I want to know at which share of Cr replaced by W the density of Cr (bcc) comes to 15.53 g/cm³, within 0.50 g/cm³. To find out, I run PET-OMAD-S calculations in UPET 0.3.1. For this question, I am limited to 0, 25, 50, 75 and 100 %.

My first run is at 75 %. The result is 17.04 g/cm³. That is too high, and a single run does not tell me which way to go, so I make a second run at 100 %. It gives 19.44 g/cm³. Fitting a straight line through the two latest runs, I estimate 59 %. At 50 %, the closest setting available, the value is 14.56 g/cm³. Between the neighbouring settings 50 % and 75 % the result passes 15.53 g/cm³, but neither of them comes within the tolerance. Of the two, 50 % is closer, giving 14.56 g/cm³. If I draw a straight line between them, it meets the target at roughly 60 %.